Tuning the mean nearest-neighbour distance of In4Se3S (Pm-3m) by varying the strain along [111] under uniaxial stress

We look for the strain along [111] under uniaxial stress that brings the mean nearest-neighbour distance of In4Se3S (Pm-3m) to 2.9112 Å, with a tolerance of 0.0005 Å, using r2SCAN calculations in the unnamed code. The runs are restricted to -1.5, 0, +1.5 and +3 %, and no other settings can be used.

The first run, at 0 %, gives 2.9077 Å. Our value is too low. It is known that stretching a crystal usually moves its atoms apart, so the search continues with +3 %. This gives 2.9151 Å. A straight line through the last two runs reaches the target at about +1.4 %. The nearest available setting is +1.5 %, which gives 2.9109 Å. This result is close enough to the target, so no further runs are needed.